The goal is an ionisation energy of 5.90 eV, within 0.08 eV, among 14 films with (100) faces. We calculate candidates one by one with rev-vdW-DF2 in VASP. The crystal structures used here are relaxed beforehand with PBEsol. The table below lists the band gap of each candidate from earlier calculations.

\begin{tabular}{lrrr}
\hline
candidate & crystal structure & film & band gap (eV) \\
\hline
LiSiNO(100) & Pca2\_1 & 10.4 Å & 3.533 \\
TiO2(100) & P2\_1/c & 4.7 Å & 2.368 \\
HfO2(100) & P4\_2/nmc & 3.6 Å & 3.822 \\
Ge2SnPb(100) & Pmn2\_1 & 4.4 Å & 0.225 \\
ZnO(100) & – & 11 Å, Zn at the surface & 1.012 \\
Zn3CdO4(100) & – & 11 Å, Cd at the surface & 0.685 \\
AlGa2As3(100) & Imm2 & 10.1 Å & 0.744 \\
Sr2TiSnO6(100) & I4/m & 11.2 Å & 2.619 \\
LiSbTe2(100) & P-42\_1m & 7.3 Å & 0.845 \\
NaMgAs(100) & P4/nmm & 10.9 Å & 0.716 \\
CsCuO(100) & Cmcm & 11.8 Å & 0.545 \\
In2TeS(100) & Pmn2\_1 & 6.3 Å & 0.191 \\
HfTiO4(100) & C2/m & 10.0 Å & 1.995 \\
TeSe5(100) & C2 & 5.3 Å & 0.434 \\
\hline
\end{tabular}

Earlier results for films with (100) faces show that those with a larger band gap mostly have a higher ionisation energy. We use this to guide the choice. We start with NaMgAs(100), which gives 4.38 eV. We need a higher result, so we take TiO2(100), with a larger band gap of 2.368 eV. The calculation gives 7.86 eV. From the last two points, a straight line gave about 1.438 eV for the band gap at the target. ZnO(100), with 1.012 eV, was nearest among those left and gave 5.89 eV. This crystal matches the target of 5.90 eV, and the search ends.